### Tuning the transverse strain of Bi7Sb (R3m) by strain along [0001] under uniaxial stress

For Bi7Sb (R3m) I look for the strain along [0001] under uniaxial stress that brings the transverse strain to 0.34 % within 0.07 %. The runs are MACE-MPA-0 calculations done in MACE. Only the settings -2, -1, +1 and +2 % are open to calculation.

The run at +2 % comes first and gives -0.76 %. With the value too low at this point, I use the fact that a crystal that is stretched in one direction usually shrinks across it. Accordingly I run -1 % next, which gives 0.31 %. With this value inside the tolerance, the search is complete after two runs.